The question was at which pressure the density of BaZrO3 (cubic perovskite) comes to 6.588 g/cm³, within 0.020 g/cm³. I answered it by calculations with rigid-ion Morse in LAMMPS. As it stands, we can compute results at 0, 3, 6 and 12 GPa and at no other settings.

The first run, at 0 GPa, gave 6.215 g/cm³. With the result too low, I relied on the fact that pressure raises the density. That points towards 3 GPa, which gave 6.315 g/cm³.

A linear estimate from the last two runs places the target at about 11.2 GPa. I ran the nearest available setting, 12 GPa, and obtained 6.581 g/cm³. With this result the target is met within the tolerance, after three runs.